Which of the films with (11-20) faces has the wanted surface energy

Among 11 films with (11-20) faces, we look for a surface energy of 2.157 J/m² within 0.090 J/m². Candidates are run one after another, with MACE-MPA-0 in MACE. Here is the mean nearest-neighbour distance of each candidate, taken from earlier calculations.

```
candidate        crystal structure    film  mean nearest-neighbour distance (Å)
Nb2MoCN2(11-20)              P-6m2   5.9 Å                                 2.09
TaP(11-20)                 WC type  16.4 Å                                 2.51
TaVC(11-20)                   P3m1   4.5 Å                                 2.02
Al2AsP(11-20)                  R3m  17.7 Å                                 2.38
MoSiC2(11-20)               P6_3mc   7.7 Å                                 1.89
AlGaO3(11-20)                  R3m  10.8 Å                                 1.86
FeCoSi4(11-20)                R-3m   7.5 Å                                 2.29
CaSi2(11-20)             CdI2 type   3.9 Å                                 2.63
TiVC2(11-20)                  R-3m   7.5 Å                                 2.03
ScAgS2(11-20)                  R3m   5.6 Å                                 2.45
Lu2BiP(11-20)                 R-3m   6.0 Å                                 2.81
```

Among films with (11-20) faces, mean nearest-neighbour distance and surface energy mostly move in opposite directions: a larger mean nearest-neighbour distance tends to mean a lower surface energy. This guides our choice. The search begins with ScAgS2(11-20). The result is 0.545 J/m². Below target. MoSiC2(11-20) has a smaller mean nearest-neighbour distance, 1.89 Å, and gives 2.128 J/m². This crystal fits, and the search is done after two runs.